Among 13 crystals of three elements, the one with a minimum direct gap of 1.01 eV, within 0.07 eV, was sought. The minimum direct gap was calculated for one candidate at a time at the TPSS level with VASP 6.6.1. All calculations were performed on geometries previously relaxed with r2SCAN+rVV10. The candidates are listed below together with their known mean atomic mass.

| candidate | mean atomic mass (u) |
|---|---|
| AlB2N3 (Cmcm) | 15.10 |
| W4Te7Se (Cm) | 142.29 |
| ScB2N3 (Cmcm) | 18.10 |
| Mo4Te7Se (Cm) | 113.00 |
| ScBN2 (Pmm2) | 20.95 |
| Sn2SeS (Pmn2_1) | 87.11 |
| SnPbTe2 (Amm2) | 145.28 |
| SnPbSe2 (Amm2) | 120.96 |
| B3SbN2 (R32) | 30.37 |
| B3AsN2 (R32) | 22.56 |
| B3PN2 (R32) | 15.24 |
| GaBN2 (Pmm2) | 27.14 |
| SiGe4C3 (Pmm2) | 44.33 |

Candidates were selected with the help of earlier results for crystals of three elements, which show that a higher mean atomic mass mostly coincides with a smaller minimum direct gap.

1. For Mo4Te7Se, the first candidate, the minimum direct gap was calculated as 0.92 eV.
2. This result is too low, so a crystal with a lower mean atomic mass was chosen next: Sn2SeS, whose mean atomic mass is 87.11 u. It gave 0.96 eV.

This crystal is therefore the one that was sought, and the search was ended.